The pressure at which GaAs (zinc blende) reaches the wanted lattice parameter a

I looked for the pressure at which GaAs (zinc blende) has a lattice parameter a of 5.676 Å, within 0.003 Å. The runs used PBEsol in GPAW. The calculations can only be done at 0, 0.5, 1, 1.5 and 2 GPa, so those are the values to pick from.

First I tried 0 GPa. The result was 5.690 Å. The value so far is too high. We know that pressure usually shortens the lattice parameters. So I tried 1 GPa next. It gives 5.664 Å. From the last two runs, a linear estimate gives roughly 0.54 GPa. So I ran 0.5 GPa, the nearest setting. That gave 5.677 Å. This lies within the tolerance of the target. The search took three runs.